# Finding the pressure that gives GeSn2C (Pmn2_1) its target volume per atom

For GeSn2C (Pmn2_1), we are looking for the pressure that gives a volume per atom of 20.64 Å³ within 0.04 Å³. Each run is a PBEsol calculation in the unnamed code. Only 0, 1, 2 and 3 GPa are open to us as settings for the runs.

At 0 GPa, the starting point, the result is 21.37 Å³. Our current value is too high, and pressure lowers the volume per atom. That tells us which side to search, so the next setting was 2 GPa, giving 20.85 Å³. A linear estimate from the last two runs points to about 2.8 GPa. The nearest available setting is 3 GPa, and it gives 20.62 Å³. This meets the target of 20.64 Å³ within the tolerance, and the search is finished.